### Matching a required minimum direct gap within a set of crystals that contain silicon

Among 10 crystals that contain silicon, the search looks for one with a minimum direct gap of 7.4 eV, within 0.2 eV. Each candidate is calculated separately with B3LYP in PySCF 2.15.1. These calculations start from structures relaxed with another method, PBE. The known mean atomic mass of the candidates is as follows.

\begin{tabular}{lrr}
\hline
candidate & structure & mean atomic mass (u) \\
\hline
Si3Ge5 & Cm & 55.93 \\
SiO2 & Fd-3m & 20.03 \\
SiSn & Imm2 & 73.40 \\
SiGe & zinc blende & 50.36 \\
SiGe & P2\_1/m & 50.36 \\
Si3Ge & P-4m2 & 39.22 \\
SiGeO4 & F-43m & 27.45 \\
SiGe & wurtzite & 50.36 \\
SiGe & Imm2 & 50.36 \\
HgSiAsN & P3m1 & 79.40 \\
\hline
\end{tabular}

Among crystals that contain silicon, a higher mean atomic mass mostly goes with a smaller minimum direct gap, according to earlier results. This guides the choice of candidates. For HgSiAsN, the first candidate, the result is 0.8 eV. The result lies below the target. Next is SiGeO4, whose mean atomic mass of 27.45 u is lower, and the calculation gives 6.4 eV. The result is too low, so the next candidate has a lower mean atomic mass: SiO2, with 20.03 u. It gives 7.3 eV. This crystal meets the target of 7.4 eV, found after three runs.